Matching a target volume per atom within a set of crystals that contain gallium

The question here is which of 9 crystals that contain gallium has a volume per atom of 29.73 Å³ to within 0.60 Å³. We calculate the volume per atom candidate by candidate with r2SCAN+D3(BJ), using VASP.

Below, the candidates are listed together with their known mean atomic mass.

| candidate | mean atomic mass (u) |
|---|---|
| GaS (P-6m2) | 50.9 |
| GaB3PN3 (P3m1) | 21.9 |
| ZnGa2SnO6 (P-6m2) | 42.0 |
| AgGaS2 (P-6m2) | 60.4 |
| Ga3SbP2 (P3m1) | 65.5 |
| GaIn3Te2S2 (P3m1) | 91.7 |
| GaAlSb2 (Cm) | 85.1 |
| AlGa3Sb4 (R3m) | 90.4 |
| GaInSe2 (Cm) | 85.6 |

Earlier work on crystals that contain gallium shows that their mean atomic mass and volume per atom mostly rise together: a higher mean atomic mass tends to mean a larger volume per atom. This informs our choice.

The search starts with GaAlSb2, which gives 28.78 Å³. Since the value is too low, the next candidate should have a higher mean atomic mass. We chose AlGa3Sb4, with 90.4 u, and found 28.59 Å³. AlGa3Sb4 does not follow the rule of thumb: its result lies further from the target, so the mean atomic mass is not the whole story. The search continues. To bring the result up, we pick a crystal with a higher mean atomic mass, namely GaIn3Te2S2 (91.7 u), and obtain 29.70 Å³. With 29.70 Å³, GaIn3Te2S2 lies close enough to 29.73 Å³, and the search ends after three runs.